This section looks for the biaxial strain in the (11-20) plane that brings the strain normal to the plane of Al2AsP (P3m1) to -0.799 % within 0.200 %. Each run is a PBE calculation in GPAW. Runs can only be done at the following settings: -2.4, -1.2, +1.2 and +2.4 %.

The first run, at +2.4 %, gives -1.332 %. We know that a crystal that is stretched in a plane usually gets thinner across it. With the current value too low, that points towards +1.2 %, and the run there gives -0.712 %. This value is close enough to the target, and we stop after two runs.